To find the strain along [001] under uniaxial stress that gives Si4Ge5Sn (Cm) a volume per atom of 22.86 Å³ (within 0.01 Å³), I ran SevenNet with SevenNet-0 at several settings. Keep in mind that the settings are limited to -3, -2, -1 and 0 %.

At -1 %, the result was 23.02 Å³.
We are too high at this point. It is known that stretching a crystal usually gives it more volume. That points to -2 %, which gives 22.94 Å³.
A linear estimate from the last two runs puts the target near -3.0 %. I used -3 %, the closest setting available. The result was 22.86 Å³.
This lies within the tolerance of the target. The search took three runs.

This table sums up the runs above, in order.

```
strain (%)  volume per atom (Å³)
-1                         23.02
-2                         22.94
-3                         22.86
```